**MgZnO2 (R-3m) and strain along [0001] under uniaxial stress: a step-by-step search for a wanted minimum direct gap**

In this example we want to find the strain along [0001] under uniaxial stress at which the minimum direct gap of MgZnO2 (R-3m) comes to 3.43 eV, within 0.01 eV. We answer this with calculations using LDA in SIESTA. Only -3, -2, -1 and 0 % are available as settings for the runs, and any answer must be chosen from among them.

A first run at 0 % gives us 3.25 eV. Since the first run sat at the edge of the available settings and its value was too low, all remaining candidates lie on one side. Of these, −2 % comes next, and it gives 3.37 eV.

Using a straight line through the last two points, we estimate that the target lies at about −3.0 %. The run at −3 %, the nearest available setting, yields 3.43 eV. The result lies within the tolerance, which means the search is finished. Reaching 3.43 eV took three runs.